We want the pressure that brings the lattice parameter c of W4N3 (I4/mmm) to 8.7134 Å, allowing 0.0050 Å either way. Calculations with PBE in VASP settle this. Calculations are only available at the following settings: 0, 2, 4 and 8 GPa.

At 0 GPa, the first run gives 8.7395 Å. So far the result is too high. We know that pressure usually shortens the lattice parameters, and that points the search toward 2 GPa. The run with 2 GPa gave 8.7113 Å. The run at 2 GPa gives 8.7113 Å, which meets the target. The search took two runs. An interpolation between the runs suggests that exactly 8.7134 Å corresponds to about 1.85 GPa.